### Finding the biaxial strain in the (100) plane that gives BeO (P4_2/mnm) the minimum direct gap we want

Our goal here is a minimum direct gap of 6.6 eV for BeO (P4_2/mnm), within 0.1 eV. We vary the biaxial strain in the (100) plane and calculate each setting with PBEsol in VASP 6.6.1. We can only run calculations at 0, +1, +2 and +3 %, so those are the settings we have to work with.

The first run, at 0 %, gives 7.1 eV.
Starting at an end of the range, we get a value that is too high. That leaves one direction to search in. +2 % comes next and gives 6.8 eV.
The linear estimate from the last two runs puts the target at about +3.3 %. So we go to +3 %, the nearest setting we have, which gives 6.6 eV.
We now hit 6.6 eV within the tolerance, which finishes the search after three runs.